In this section I look for the biaxial strain in the (001) plane that brings the static permittivity of GeO2 (rutile) to 14.8, within 0.1, with calculations done in VASP at the PBEsol level. Only the settings -1, -0.5, 0, +0.5 and +1 % were available for the runs.

The first run, at 0 %, gives 13.9. Since the value is too low and a single run cannot tell which direction to move in, a second run at +0.5 % was needed, and it gives 14.3. A straight line through the last two runs reaches the target at about +1.12 %, so the next run was made at the nearest available setting, +1 %, which gives 14.8. As this falls within the allowed deviation from 14.8, the search stopped here, having taken three runs in total.